Which of the crystals that contain bismuth has the formation energy we want

Out of 12 crystals that contain bismuth, we look for one with a formation energy of −1.088 eV/atom, within 0.080 eV/atom, and compute the formation energy one candidate at a time with vdW-DF-cx in SIESTA 5.4.2. From earlier calculations we already have the volume per atom of each candidate, and we put them in a table.

```
candidate       structure  volume per atom (Å³)
Ge2BiSbTe5            R3m                  31.6
Bi2SeO2            I4/mmm                  19.0
AgBiSe2              R-3m                  24.6
NbBiO4               Cmmm                  14.4
BiAsTe               P3m1                  30.0
AlRuBi2O6          P4/mmm                  11.6
In2Au3SnBi3          P3m1                  26.8
AgBiTe2            P4/mmm                  29.2
LiCuBi       half-Heusler                  21.0
TiAlBi2O6          P4/mmm                  11.5
TlBiSe2              R-3m                  30.0
BiAsSe2              P3m1                  26.8
```

Earlier results for crystals that contain bismuth show that those with a larger volume per atom mostly have a higher formation energy. We use that to pick which candidate to try. We begin with NbBiO4 and get −2.097 eV/atom. That is too low, so we pick a crystal with a larger volume per atom: AgBiSe2, at 24.6 Å³, which gives −0.271 eV/atom. That is too high, so we pick a crystal with a smaller volume per atom: Bi2SeO2, at 19.0 Å³, which gives −1.082 eV/atom. Here we find it: this is the crystal we are after.